# Density of NaCd3 (Fm-3m) as a function of share of Cd replaced by Ga

The question addressed here is at which share of Cd replaced by Ga the density of NaCd3 (Fm-3m) comes to 5.9 g/cm³, allowing a deviation of 0.1 g/cm³. Calculations with PBE, run in GPAW, are used to answer it. Runs can be carried out at 0, 33.3, 66.7 and 100 % and at no other settings.

Starting at 66.7 %, the value obtained is 5.4 g/cm³. The value is below the target. Since one run alone does not tell in which direction to go, a second one follows at 0 %, giving 6.5 g/cm³. According to a linear estimate based on the last two runs, the target is reached at about 36 %. The nearest available setting is 33.3 %, where the result is 5.9 g/cm³. As this lies within the tolerance of the target, the search ended at this point.